Crystals with the rock-salt structure screened for a target lattice parameter a

The aim is to identify, among 10 crystals with the rock-salt structure, one with a lattice parameter a of 6.32 Å (within 0.08 Å), calculating candidates one after another with BLYP in VASP.

The table that follows gives the mean atomic mass of each candidate, known in advance.

| candidate | mean atomic mass (u) |
|---|---|
| CdSe | 96 |
| InP | 73 |
| KI | 83 |
| PbSe | 143 |
| CdO | 64 |
| GaN | 42 |
| MgS | 28 |
| ScS | 39 |
| MnO | 35 |
| NiO | 37 |

Among crystals with the rock-salt structure, a higher mean atomic mass has mostly gone with a larger lattice parameter a in earlier results, and the choice of candidates follows this trend.

For MnO, the first candidate, the result is 4.50 Å. Below target. Next is CdSe, chosen for its higher mean atomic mass (96 u), with the result 5.88 Å. Since the value is below the target, the next choice is PbSe, whose mean atomic mass is higher at 143 u. The result is 6.36 Å. This crystal is therefore the one sought, and the search ends here.